The question was which of these 14 crystals that contain sulfur reaches a minimum direct gap of 2.06 eV, give or take 0.07 eV. I worked through them one by one with SCAN+rVV10 in VASP 6.6.1. I already had the mean atomic mass for all of them:

| candidate | mean atomic mass (u) |
|---|---|
| MgSn2S3 (Immm) | 59.7 |
| MgCu2SiSe3S (Cm) | 56.1 |
| WS2 (R3m) | 82.7 |
| BeS (P-3m1) | 20.5 |
| Cd2HgSeS2 (Imm2) | 94.8 |
| SnS (Cmcm) | 75.4 |
| MgPb2S3 (Immm) | 89.1 |
| In2S3 (I4_1md) | 65.2 |
| InS (Pnnm) | 73.4 |
| AsS (C2/c) | 53.5 |
| AlAgS2 (P3m1) | 49.7 |
| Na2CuPS4 (I-4) | 33.6 |
| Al3CuP2S2 (P-4m2) | 33.8 |
| Mg2ZnS3 (P-3m1) | 35.0 |

The choice was guided by earlier results on crystals that contain sulfur: those with a higher mean atomic mass mostly have a smaller minimum direct gap.

I began with AlAgS2 and found a minimum direct gap of 2.40 eV.

Too high. Next I took MgCu2SiSe3S, whose mean atomic mass is higher (56.1 u), and got 1.46 eV.

A linear estimate from the two latest results gives a mean atomic mass near 52.0 u. I picked AsS, whose mean atomic mass of 53.5 u is closest, and found 1.99 eV.

So this is the crystal I was looking for, and I stopped after three runs.